We look for the strain along [001] under uniaxial stress at which TaCo2 (cubic Laves) has a mean nearest-neighbour distance of 2.5091 Å, within 0.0010 Å, and run PBE calculations in GPAW 26.7.0 to find it. Runs exist only at the following settings: 0, +1.2, +2.4 and +3.6 %.

The search begins at +2.4 %, which gives 2.5020 Å. The value lies below the target. A single run cannot tell the direction, so we try +1.2 % next and obtain 2.5095 Å. This value falls within the tolerance of the target, so the search ends here after two runs.